At what biaxial strain in the (0001) plane does the volume per atom of Sb8TeSe3 (P3m1) reach 29.66 Å³, within 0.04 Å³? We answer this with PBE calculations in CP2K. Runs are limited to -3.6, -2.4, -1.2 and 0 %, and no intermediate settings are available.

A first calculation is made at 0 % and gives 30.44 Å³. So far the value is too high. It is known that stretching a crystal usually gives it more volume. The search therefore moves to −2.4 %, which gives 29.92 Å³. From the last two runs, a linear estimate puts the target at roughly −3.6 %. The run at −3.6 %, the nearest available setting, gives 29.66 Å³. The deviation from the target is now within the tolerance. In all, three runs were made.